Finding the share of S replaced by Se that gives CuInS2 (P-4m2) the wanted extinction coefficient at 589 nm

The task was to determine the share of S replaced by Se that brings the extinction coefficient at 589 nm of CuInS2 (P-4m2) to 0.954 within 0.008. I used PBEsol in VASP for this. Only the settings 0, 12.5, 62.5, 87.5 and 100 % can be run, and no values in between.

I began at 100 %, which gave 1.017.

With the extreme setting of the first run giving too high a result, every remaining candidate lay on a single side of it. Of these, 87.5 % was tried next, and the calculation returned 1.006.

Drawing a straight line through the last two results, one arrives at about 28 %. The closest setting available is 12.5 %, and it gave 0.853.

On a straight line through the two latest runs, the target falls at about 62 %. The run at 62.5 %, the closest available, gave 0.953.

At 62.5 % the value of 0.953 meets the target of 0.954, and the search was complete after four runs.